Identification of a crystal with a specified volume per atom among crystals of space group Immm that contain oxygen

A volume per atom of 11.43 Å³, within 0.20 Å³, is the target of this search among 9 crystals of space group Immm that contain oxygen. For each candidate, the volume per atom is obtained from a separate r2SCAN+rVV10 calculation in VASP.

The candidates are listed below together with their mean atomic mass, which is known beforehand.

```
candidate  mean atomic mass (u)
SiSnPb2O8                  57.4
Ag2PdO2                    70.8
Hf2GeSnO8                  56.4
Hf2SiSnO8                  52.6
SiGe3O8                    31.2
SiGeSn2O8                  38.8
CuBiO2                     76.1
Li2PdO2                    30.5
SiGe2SnO8                  35.0
```

Earlier results for crystals of space group Immm that contain oxygen show that those with a higher mean atomic mass mostly have a larger volume per atom. This is used to guide the choice of candidates. As the first candidate, SiSnPb2O8 is calculated, and its volume per atom comes out as 11.85 Å³. A lower mean atomic mass is sought in the next candidate because the last result lies above the target. This leads to Hf2SiSnO8, with 52.6 u, which gives 11.08 Å³. A linear estimate from the last two results places the target near a mean atomic mass of 54.8 u. The closest remaining candidate is Hf2GeSnO8, at 56.4 u, which yields 11.51 Å³. The target is thereby met within the tolerance, and this crystal is taken as the one looked for.